The question addressed is which share of Se replaced by Te brings the formation energy of Ga4Se3S (Cm) to -0.544 eV/atom, within 0.010 eV/atom. Answers are obtained from MACE-MPA-0+D3(BJ) calculations carried out in MACE. Calculations are available only at the following settings: 0, 33.3, 66.7 and 100 %.

A first calculation is made at 66.7 % and returns -0.480 eV/atom. As the result exceeds the target and its dependence on the setting is not yet known, a second point is taken at 33.3 %, which gives -0.547 eV/atom.

The result lies within the tolerance, so the search is concluded. An interpolation between runs places the exact value of -0.544 eV/atom at approximately 34.8 %.